**Finding the pressure that gives MgH2O2 (P-3m1) a chosen lattice parameter c**

The aim is a lattice parameter c of 4.390 Å for MgH2O2 (P-3m1), within 0.009 Å, and the setting to vary is the pressure. Each run is an r2SCAN+D3(BJ) calculation in VASP. For this question I work with the settings 0, 1.5, 3 and 6 GPa only, because those are the ones at which a run can be done.

The first run, at 0 GPa, gives 4.575 Å.

So far the result is too high, and I know that pressure usually shortens the lattice parameters. That points me to 3 GPa. It gives 4.466 Å.

The linear estimate from the last two runs is about 5.1 GPa. The nearest setting I can use is 6 GPa, and there I obtain 4.391 Å.

This is near enough to 4.390 Å, and the search is finished.